The task: find the share of Pb replaced by Bi that gives LaPb3 (Cu3Au type) a formation energy of -0.6200 eV/atom, within 0.0060 eV/atom. We use PBEsol in VASP. The available runs use 0, 33.3, 66.7 and 100 %, and nothing lies in between.

The search begins at 66.7 %, which gives -0.5764 eV/atom. Too high, and with only one run we cannot yet choose a direction. At 100 %, the second run yields -0.6176 eV/atom. With this value inside the tolerance, no further run is needed.